Which of 12 crystals of space group I4/mmm has an effective electron mass of 0.63 mₑ, within 0.01 mₑ? The effective electron mass is calculated with PBE in the unnamed plane-wave code, one candidate at a time.

Earlier calculations give the minimum direct gap of each candidate, listed below.

| candidate | minimum direct gap (eV) |
|---|---|
| Na4MgTe2Cl2 | 1.4 |
| Cs2RbF3 | 5.4 |
| CdPb2Cl6 | 2.4 |
| Cs2RbBr3 | 4.2 |
| YSc2GaN4 | 0.6 |
| Na4LiF5 | 6.1 |
| ZnPb2Cl6 | 2.8 |
| Y2ScInN4 | 0.5 |
| Sr3Hf2O7 | 3.8 |
| SiO2 | 5.4 |
| Sr3Sn2O7 | 2.4 |
| SrLi2Nb2O7 | 2.0 |

Within crystals of space group I4/mmm, earlier data show that crystals with a larger minimum direct gap mostly also have a larger effective electron mass. This is used to direct the search.

1. For the first candidate, Cs2RbBr3, the effective electron mass is found to be 0.39 mₑ.
2. The result falls short of the target, so the search turns to a larger minimum direct gap. With Na4LiF5, whose minimum direct gap is 6.1 eV, the value is 0.63 mₑ.

This lies within the tolerance of the target, and the crystal is the one looked for. The search ends after two runs.